Task: find the biaxial strain in the (001) plane at which the volume per atom of ZnAlGaO4 (Imma) reaches 10.360 Å³ within 0.020 Å³, using SevenNet-l3i5 calculations in SevenNet. The search is restricted to the settings -2.4, -1.2, 0, +1.2 and +2.4 %.

At 0 %: 10.273 Å³. Stretching a crystal usually gives it more volume. With the value too low, the search moves to +1.2 %, which gives 10.374 Å³.

The result is close enough to 10.360 Å³, so the search is complete after two runs. Exactly 10.360 Å³ would need about +1.03 %, by interpolation between runs.